The strain along [001] under uniaxial stress required for a chosen basal-plane Drude plasma energy in Al2Cu (I4/mcm)

The task is to find the strain along [001] under uniaxial stress that puts the basal-plane Drude plasma energy of Al2Cu (I4/mcm) at 8.70 eV, with a tolerance of 0.01 eV. We calculate with PBEsol, using VASP 6.6.1. The available settings are -1.2, 0, +1.2 and +2.4 %. There are no runs at any other setting.

The first calculation, at 0 %, yields 8.53 eV. Too low, and one run alone gives no direction. At +1.2 % the result is 8.59 eV. A straight line through the last two runs reaches the target at about +3.4 %. The nearest available setting is +2.4 %, which gives 8.70 eV. That is close enough to 8.70 eV, within the tolerance, so the search ends after three runs.